We sought the biaxial strain in the (001) plane at which the volume per atom of CsF (rock salt) reaches 28.96 Å³, within 0.06 Å³. The volume per atom was calculated with vdW-DF2 in SIESTA. Only 0, +0.75, +1.5 and +2.25 % are available as settings for the runs.

The run at 0 % gives 28.17 Å³. It is known that stretching a crystal usually gives it more volume. The result so far was too low, so the next setting was +1.5 %. This gave 28.79 Å³. A straight line through the last two runs points to about +1.91 %. The run at +2.25 %, the nearest setting, gives 29.09 Å³. No setting met the tolerance. The target of 28.96 Å³ lies between the results for +1.5 % and +2.25 %, which are neighbouring settings, but neither result is close enough. The closest is +2.25 %, with 29.09 Å³. A straight line between the two results reaches the target at about +1.93 %.